Using PBEsol in SIESTA, we looked for the biaxial strain in the (001) plane at which the volume per atom of GaInP2 (P-4m2) equals 22.70 Å³ to within 0.05 Å³. Runs are only possible at the following settings: -1.5, 0, +1.5 and +3 %.

Starting from 0 %, the result is 23.02 Å³. Our current value is too high. Physics points the way here: stretching a crystal usually gives it more volume. Following that, we moved to -1.5 % and obtained 22.67 Å³. This lies within the tolerance of the target, so the search ends here, after two runs.